### Locating a crystal with a given density among crystals of three elements

Which of 11 crystals of three elements has a density of 16.827 g/cm³, to within 0.200 g/cm³? The density is calculated for one candidate at a time, with LDA in VASP 6.6.1.

The following table gives the known mean atomic mass for each candidate.

```
candidate                 mean atomic mass (u)
HfTiH4 (P4/mmm)                           38.4
CeOs4P12 (Im-3)                           74.9
NiAgIr2 (P4/mmm)                         137.8
TiAlCu2 (P4mm)                            50.5
Zr2MoN3 (P-3m1)                           53.4
Ga7InAs8 (P3m1)                           75.1
HfTiGe2 (Amm2)                            92.9
KGe3P3 (Pmc2_1)                           50.0
KZnF3 (cubic perovskite)                  32.3
TiVN2 (Pmm2)                              31.7
Mg2CdCu (Heusler)                         56.1
```

Among crystals of three elements, a higher mean atomic mass has mostly gone with a higher density in earlier results. This helps us decide which candidate to try. The search begins with TiVN2, for which the result is 6.019 g/cm³. The value lies below the target, and the next choice is therefore NiAgIr2, with a higher mean atomic mass of 137.8 u. Its result is 16.860 g/cm³. This is the crystal we were looking for, so the search stops here.